Finding the biaxial strain in its plane that gives PtSnSe4 (single layer) the wanted mean nearest-neighbour distance

The goal is to find the biaxial strain in its plane at which the mean nearest-neighbour distance for PtSnSe4 (single layer) comes to 2.560 Å, within 0.001 Å. I ran r2SCAN calculations in GPAW at several settings. Runs are limited to 0, +0.5, +1 and +2 %, and no other settings are available.

Starting at 0 %, the result is 2.553 Å. The value so far is too low. Since stretching a crystal usually moves its atoms apart, the next setting to try is +1 %, which gave 2.560 Å. This one is inside the tolerance, which ends the search.